### Search for a target Young's modulus among crystals that contain scandium

Which of 12 crystals that contain scandium has a Young's modulus of 53.85 GPa, to within 10.00 GPa? The Young's modulus is obtained candidate by candidate from PET-MAD-S 1.6 calculations in UPET. The table below lists the formation energy of each candidate, taken from earlier calculations.

```
candidate	structure	formation energy (eV/atom)
ScZrH4	R-3m	-0.6877
Sc3Ga2InN6	C2	-1.1208
Sc2InBN4	P2/m	-1.0442
ScAl2InN4	R-3m	-1.1880
YScN2	Pmmn	-2.0557
ThSc3	Cu3Au type	0.0180
ScAlGaN3	P3m1	-1.2640
ScAl3Ga4P8	Fmm2	-0.6491
Y2Sc4AlGaN8	P1	-1.7190
YSc4GaN6	Cmmm	-1.7642
ScTiIr4	F-43m	-0.6368
ScGa4In3N8	P1	-0.5608
```

Among crystals that contain scandium, a higher formation energy has in earlier results mostly gone together with a lower Young's modulus, and the selection follows this relation.

For the first candidate, Sc3Ga2InN6, the calculation gives 299.39 GPa. As the result exceeds the target, the next candidate has a higher formation energy. This is ThSc3, at 0.0180 eV/atom, which gives 55.12 GPa. This crystal is therefore the one sought, and the search ends.